### Choosing among films that contain scandium by band gap

Among 11 films that contain scandium, which one has a band gap of 2.0 eV, to within 0.1 eV? Each candidate is calculated in turn with PBEsol, using VASP 6.6.1. The following table gives the mean nearest-neighbour distance for each candidate, as found in earlier calculations.

```
candidate        crystal structure                     film  mean nearest-neighbour distance (Å)
ScTaO4(001)                   P2_1                   15.4 Å                                 2.00
ScIn3(111)              Cu3Au type                   10.3 Å                                 3.07
Sc2Al8O15(0001)                  –  11 Å, Sc at the surface                                 1.85
KScO2(11-20)                  R-3m                    6.4 Å                                 2.17
ScCuS2(11-20)                 P3m1                    9.3 Å                                 2.30
ScInO3(11-20)                  R3m                    5.1 Å                                 1.99
PrScZnAg(110)                 P4mm                    4.7 Å                                 2.77
ScNbC2(11-20)                 R-3m                    6.4 Å                                 2.08
ScAg(110)                        –  10 Å, Sc at the surface                                 2.83
Sc2InNiPd(100)                   –   7 Å, Pd at the surface                                 2.61
Y2Sc3N5(100)                  C2/m                   14.2 Å                                 2.18
```

Earlier results for films that contain scandium show that those with a larger mean nearest-neighbour distance mostly have a smaller band gap, and we use this to guide the choice.

The first candidate is ScCuS2(11-20), whose band gap comes out at 1.0 eV. This is too low, so the next candidate should have a smaller mean nearest-neighbour distance: ScInO3(11-20), with 1.99 Å. It gives 1.9 eV. This is the crystal we were looking for, so the search stops here.